### Finding the biaxial strain in the (0001) plane at which Al2O3 (R-3) reaches a set band gap

This search concerns Al2O3 (R-3): which biaxial strain in the (0001) plane gives a band gap of 6.387 eV, within 0.040 eV? Each run is a PBE calculation in VASP. Only the settings -4.5, -3, -1.5 and 0 % are available, so the search is limited to these values.

The first run, at -1.5 %, gives 5.931 eV.

Since the value is too low and one run cannot tell the direction, we also run at -3 %. The result is 6.181 eV.

A straight line through the last two runs reaches the target at about -4.2 %. The nearest available setting is -4.5 %, which gives 6.388 eV.

This meets the target of 6.387 eV within the tolerance. The search is complete.